This search looks among 10 crystals that contain selenium for one whose band gap is 2.328 eV within 0.100 eV, calculating candidates one by one with LDA in VASP. Before these calculations, the structures had been relaxed with HSE06+D3.

The candidates and their known mean atomic mass are listed below.

| candidate | mean atomic mass (u) |
|---|---|
| ZrSe3 (P2_1/m) | 82.0 |
| H2SeC4N (P2_1/c) | 17.9 |
| Zr3HfSe12 (Cm) | 87.5 |
| Al2Se5 (C2/m) | 64.1 |
| H4SeCN2 (P-42_1m) | 15.4 |
| PH2SeC8F3 (P-1) | 17.7 |
| ZrHfSe6 (P-1) | 92.9 |
| H6SeC8 (P2_1) | 12.1 |
| HfSe3 (P2_1/m) | 103.9 |
| Se2C (Pnma) | 56.7 |

Among crystals that contain selenium, a higher mean atomic mass has mostly gone with a smaller band gap in earlier results, which helped direct the search.

The first calculation, for ZrSe3, yields 0.356 eV.

The result is below the target, so H2SeC4N, with a lower mean atomic mass of 17.9 u, is calculated next and gives 2.745 eV.

To bring the result down, we choose a crystal with a higher mean atomic mass, Se2C at 56.7 u, which gives 2.318 eV.

This is the crystal that was sought, and the search ends here.